The question considered here is the pressure at which AlIn2AsP2 (P3m1) attains a minimum direct gap of 1.35 eV, with a tolerance of 0.02 eV. Calculations with r2SCAN, carried out in GPAW, are used to answer it. Calculations are available only at 0, 1.5, 3 and 6 GPa.

The search begins at 0 GPa, where the result is 1.12 eV. A value that is too low at the very edge of the range leaves only one direction open. Accordingly, 1.5 GPa is tried next, with a result of 1.24 eV. On a linear estimate from the last two points, the target would be met at about 2.9 GPa. A run at 3 GPa, the nearest setting available, gives 1.34 eV. This satisfies the tolerance. The search therefore ends, having required three runs in total.